### Adjusting the pressure to set the lattice parameter c of InNi2 (P6_3/mmc)

We want to find the pressure at which InNi2 (P6_3/mmc) has a lattice parameter c of 5.0884 Å, give or take 0.0050 Å. The runs use PET-OMAD-S in UPET. We can run the calculation at 0, 2, 4, 6 and 8 GPa, and at no other setting.

The first run, at 0 GPa, gives 5.1549 Å. The result so far is too high, and pressure usually shortens the lattice parameters. On that basis the search continues with 2 GPa, which returns 5.1324 Å.

A linear estimate from the last two runs puts the target near 5.9 GPa. We run at 6 GPa, the closest setting available, and get 5.0864 Å. Since this is within the tolerance, we stop here.